**Matching a target ionisation energy among films with (010) faces that contain arsenic**

Among 10 films with (010) faces that contain arsenic, we look for one with an ionisation energy of 4.78 eV, within 0.03 eV, calculating each candidate separately with LDA in VASP. The table lists the mean nearest-neighbour distance of each candidate, taken from earlier calculations.

\begin{tabular}{lrrr}
\hline
candidate & crystal structure & film & mean nearest-neighbour distance (Å) \\
\hline
CeRhAs(010) & Pnma & 8.6 Å & 2.519 \\
Al3GaSbAs3(010) & Cm & 4.1 Å & 2.412 \\
AlIn2Sb2As(010) & Imm2 & 19.8 Å & 2.602 \\
Al3Sb2As(010) & Imm2 & 19.0 Å & 2.517 \\
GaB2AsN2(010) & Cm & 7.5 Å & 1.668 \\
Al2Ga2InAs5(010) & Imm2 & 4.0 Å & 2.402 \\
AlIn2As2P(010) & Cm & 6.2 Å & 2.442 \\
GaAl3As4(010) & Cm & 8.0 Å & 2.410 \\
AlIn2SbAs2(010) & Imm2 & 8.6 Å & 2.574 \\
GaIn2AsP2(010) & Imm2 & 12.2 Å & 2.417 \\
\hline
\end{tabular}

Earlier results indicate that, for films with (010) faces that contain arsenic, the ionisation energy is mostly lower where the mean nearest-neighbour distance is larger. The choice of candidates follows this pattern.

The first candidate is Al2Ga2InAs5(010), and its ionisation energy comes out as 5.43 eV.

The result lies above the target. The next candidate therefore has a larger mean nearest-neighbour distance: AlIn2Sb2As(010), at 2.602 Å, which gives 4.77 eV.

This crystal meets the target within the tolerance, which ends the search after two runs.